**How strain along [110] under uniaxial stress controls the uniaxial stress of SiC (zinc blende)**

Goal of this search: a uniaxial stress of -11.302 GPa for SiC (zinc blende), with a tolerance of 1.000 GPa. The setting varied is strain along [110] under uniaxial stress. Calculations use PBE in CP2K. For this search, the available settings are -2.4, -1.2, +1.2 and +2.4 %. Values in between cannot be calculated.

The first run, at -1.2 %, gives -5.717 GPa.

Our value is too high. Because more stretching needs more tensile stress, the search moves toward -2.4 %. That run gives -11.808 GPa.

This is close enough to -11.302 GPa. The answer is -2.4 %, with -11.808 GPa, after two runs.

An interpolation between runs suggests exactly -11.302 GPa at roughly -2.30 %.